### Selecting by band gap from a set of crystals that contain germanium

Among 15 crystals that contain germanium, one with a band gap of 1.8 eV, within 0.1 eV, is to be found. Candidates are calculated one by one with B3LYP in PySCF. The crystal structures used here had been relaxed beforehand with r2SCAN.

The mean atomic mass is already known for every candidate, as listed below.

```
candidate                 mean atomic mass (u)
GeSnTe2 (Cm)                             111.6
Si5Ge3 (Pm)                               44.8
GeSnTeSe (Cm)                             99.5
SiGeSn2 (P-4m2)                           84.5
BaGeF6 (R-3m)                             40.5
GeSnSe2 (Cm)                              87.3
Ge3SnTe4 (Pmmm)                          105.9
GeTe (R3m)                               100.1
Si3Ge2Sn (P3m1)                           58.0
Ge3TeSeS (P3m1)                           76.1
Si3Ge5 (P-43m)                            55.9
Ge2Sn2TeSe3 (P4/mmm)                      93.4
Si4Ge3Sn (Pmm2)                           56.1
KGeI3 (cubic perovskite)                  98.5
SiGe (zinc blende)                        50.4
```

We can be guided by a trend seen before in crystals that contain germanium: those with a higher mean atomic mass mostly have a smaller band gap. A calculation for Ge3TeSeS comes first and yields 1.4 eV. Too low. We therefore choose Si3Ge2Sn, whose mean atomic mass is lower (58.0 u), and find 1.4 eV. This is too low, so we turn to a crystal with a lower mean atomic mass: SiGe, with 50.4 u. It gives 1.8 eV. This is the crystal we were looking for, so the search ends after three runs.